Which pressure gives GaAgTe2 (I-42d) a density of 6.21 g/cm³, within 0.01 g/cm³? Calculations with MS0 in VASP 6.6.1 settle this. We can run the calculations only at 0, 0.5, 1 and 2 GPa.

Starting at 0 GPa, we obtain 5.98 g/cm³. So far the result is too low. We know that pressure raises the density, so the next run uses 0.5 GPa and gives 6.05 g/cm³.

A straight line through the last two points meets the target at roughly 1.64 GPa. At 2 GPa, the nearest setting, we get 6.21 g/cm³. With this result inside the tolerance, the search is complete.